Selection of crystals of space group C2/m by maximum zone-centre phonon frequency without LO shift

Among 13 crystals of space group C2/m, one is sought whose maximum zone-centre phonon frequency without LO shift lies within 20.0 cm⁻¹ of 274.2 cm⁻¹. Candidates are calculated one after the other, using PBEsol in VASP 6.6.1.

For each candidate, the volume per atom is known from earlier calculations. The values follow.

```
candidate  volume per atom (Å³)
In2Ge2O7                   13.0
Al5Ag                      16.3
ScGaCu2O4                  11.8
Y2ScAlN4                   12.1
TaSb2                      22.1
ScAlCu2O4                  11.3
NaAgO2                     13.0
ScGaIn4N6                  11.9
K2LaScTe4                  34.5
TiGe3O8                     9.7
TaAs2                      17.7
MgZn6O7                     9.7
NbWSi4                     13.9
```

Earlier results for crystals of space group C2/m show that a larger volume per atom mostly goes with a lower maximum zone-centre phonon frequency without LO shift. This guides the choice of candidates.

The first candidate is K2LaScTe4. Its maximum zone-centre phonon frequency without LO shift comes out at 203.7 cm⁻¹.

Below the target. The search turns to TaSb2, whose volume per atom is 22.1 Å³, a smaller value. Its result is 229.7 cm⁻¹.

The result is below the target. The next candidate should have a smaller volume per atom. TaAs2, at 17.7 Å³, gives 280.5 cm⁻¹.

That is close enough to 274.2 cm⁻¹. This crystal is the one looked for.